The question is at what biaxial strain in the (100) plane the minimum direct gap of K3TaNb2O9 (Amm2) equals 5.7 eV, give or take 0.1 eV. Each run is a PBE0@PBE calculation in GPAW. Before the calculations, each structure was relaxed with r2SCAN. Keep in mind that runs are restricted to 0, +1.5, +3 and +4.5 %.

We start at +1.5 % and get 5.2 eV. That is too low. One run alone does not tell which way to go, so the next is at 0 %. It gives 4.9 eV. Drawing a straight line through the last two results gives roughly +4.0 %. The nearest setting we can use is +4.5 %, and it gives 5.7 eV. That is within the tolerance, so the search stops here.